Task: find the biaxial strain in its plane at which the mean nearest-neighbour distance of Pt2Se3S (single layer) reaches 2.4901 Å, within 0.0020 Å. Calculations use PET-OMat-S in UPET 0.3.1. Calculations are restricted to the settings 0, +1.2, +2.4 and +4.8 %.

A first run at 0 % gives a value of 2.4698 Å. Status: the value is too low. It is known that stretching a crystal usually moves its atoms apart. Setting +1.2 % lies on the side this indicates, and its result is 2.4793 Å. Fitting a straight line to the last two results puts the target near +2.6 %. A run at +2.4 %, the nearest available setting, yields 2.4892 Å. That meets the target of 2.4901 Å within the set tolerance, so no further runs are needed.